The lattice parameter a of LaGaO3 (R-3c) is to be brought to 5.448 Å, within 0.009 Å, by choosing the share of Ga replaced by Al. The calculations use Quantum ESPRESSO with PBEsol. Calculations can be done at 0, 25, 50, 75 and 100 % and at no other setting.

The first value, obtained at 0 %, is 5.528 Å. A value that is too high at the outermost setting leaves a single direction open. The search therefore continues with 25 % and obtains 5.484 Å. A straight line through the two latest results crosses the target near 45 %. The closest available setting is 50 %, and it yields 5.442 Å. This agrees with 5.448 Å to within the tolerance, and the search is complete.